**Finding the strain along a shortest lattice vector under uniaxial stress at which WS2 (single layer) reaches a target electron affinity**

Sought: the strain along a shortest lattice vector under uniaxial stress that brings the electron affinity of WS2 (single layer) to 3.94 eV, within 0.02 eV. Each run uses WC in GPAW. Only the settings 0, +1.5, +3 and +4.5 % are available for calculation, and no values in between can be run.

A first run at 0 % yields 3.83 eV. Since the first run already used an end setting and fell short, the remaining candidates all lie on one side of it. Of these, +3 % was tried next and gave 4.05 eV. The last two runs, joined by a straight line, point to about +1.5 %. At +1.5 %, the nearest available setting, the result is 3.93 eV. Since the result is within the tolerance, the search ends.